**Crystals that contain germanium: screening by transverse speed of sound**

Goal: which of 11 crystals that contain germanium has a transverse speed of sound of 2.697 km/s, within 0.060 km/s? Transverse speed of sound calculated one candidate at a time, with PET-OMat-S in UPET 0.3.1. Below is the mean nearest-neighbour distance for every candidate, taken from earlier calculations.

\begin{tabular}{lr}
\hline
candidate & mean nearest-neighbour distance (Å) \\
\hline
Co3Ni5Si2Ge2 (P3m1) & 2.34 \\
NbGe3 (Pm-3n) & 2.66 \\
Mn2SiGe (P2\_1) & 2.36 \\
Ni3Ge2 (P-6m2) & 2.37 \\
MnRu3Ge4 (R3) & 2.46 \\
La2Pt2SiGe (Imm2) & 2.70 \\
Mg4SiGeO8 (P3m1) & 1.82 \\
Ge4C (I-4m2) & 2.27 \\
CoIrSiGe (Pmm2) & 2.40 \\
Zr2Si3GeN8 (R-3m) & 1.97 \\
SiGe7 (P-43m) & 2.46 \\
\hline
\end{tabular}

We pick using a trend seen before in crystals that contain germanium. Those with a larger mean nearest-neighbour distance mostly have a lower transverse speed of sound. The trend is not assumed beyond crystals that contain germanium.

Run 1 is NbGe3. Its transverse speed of sound comes out at 2.272 km/s. Too low a result points to a smaller mean nearest-neighbour distance, and MnRu3Ge4, at 2.46 Å, is calculated next, yielding 2.679 km/s. This crystal is the one we wanted. Search done after two runs.